BaTiO3 (R3m): band gap against biaxial strain in the (0001) plane

The biaxial strain in the (0001) plane giving BaTiO3 (R3m) a band gap of 2.51 eV (within 0.01 eV) is sought. Each run uses PBEsol in FLEUR. Crystal structures were relaxed with PBE before these calculations. Runs are available only at -2, -1, 0, +1 and +2 %.

At 0 %: 2.57 eV. Above target, direction unknown from one point. Second run at -2 % gives 2.43 eV. A line through the last two results gives about -0.9 %. Nearest setting is -1 %, result 2.51 eV. This is within the tolerance around the target of 2.51 eV, so the search ends here after three runs.

The runs so far are listed below in chronological order.

| strain (%) | band gap (eV) |
|---|---|
| 0 | 2.57 |
| -2 | 2.43 |
| -1 | 2.51 |